Choice of the pressure for a prescribed lattice parameter a of YGaIn2N4 (Pm)

Calculations with PBEsol (Quantum ESPRESSO) are used to find the pressure that brings the lattice parameter a of YGaIn2N4 (Pm) to 5.3918 Å, within 0.0050 Å. Calculations are available only at the following settings: 0, 1.5, 3 and 6 GPa.

Starting at 0 GPa, the calculation returns 5.5011 Å. It is known that pressure usually shortens the lattice parameters. As the value so far is too high, the search moves to 1.5 GPa, which gives 5.4745 Å. From a straight line through the last two runs, the target lies at about 6.2 GPa. The run at 6 GPa, the closest available setting, gives 5.3934 Å. This meets the target of 5.3918 Å within tolerance, and the search stops.